At which biaxial strain in the (0001) plane does the volume per atom of AgPtRu2 (P3m1) reach 15.114 Å³, within 0.060 Å³? Calculations with PET-MAD-S 1.6 in UPET answer this. Only the values -3, -1.5, 0, +1.5 and +3 % can be sampled in the calculations.

At +3 %, the first run gives 15.419 Å³. The value so far is too high. We know that stretching a crystal usually gives it more volume. The next run therefore used +1.5 %. It gave 15.146 Å³. This value is close enough to the target. The search is complete after two runs.